The pressure required for a prescribed mean nearest-neighbour distance in TeI2 (rutile)

I ask at which pressure the mean nearest-neighbour distance of TeI2 (rutile) reaches 2.995 Å, within 0.001 Å, and answer this with PBE+D3(BJ) calculations in GPAW 26.7.0. I could only run calculations at 0, 0.5, 1 and 2 GPa, so the answer is restricted to these settings.

A first calculation at 2 GPa results in 2.985 Å. At this point my result was too low. It is known that pressure usually brings the atoms closer together, so the next setting I chose was 0.5 GPa, and it yielded 2.995 Å. This matches the target of 2.995 Å within the tolerance, so I stopped the search after two runs.